# Finding the shear strain between [110] and [001] that gives Mg7CdSi4 (P-43m) a target mean nearest-neighbour distance

The task is to find the shear strain between [110] and [001] at which Mg7CdSi4 (P-43m) has a mean nearest-neighbour distance of 2.7198 Å, to within 0.0009 Å. The calculations use PBEsol in VASP. Our choice is restricted to 0, +0.75, +1.5 and +2.25 %, because these are the only settings at which a run can be done.

The first run, at 0 %, gives 2.7299 Å.
With the first run at one end of the range giving too high a value, the search can only continue toward the other end. The next step is +0.75 %, which yields 2.7253 Å.
Drawing a straight line through the last two points, we expect the target at about +1.65 %. At +1.5 %, the nearest setting we can use, the result is 2.7197 Å.
This is close enough to 2.7198 Å, so the search is complete after three runs.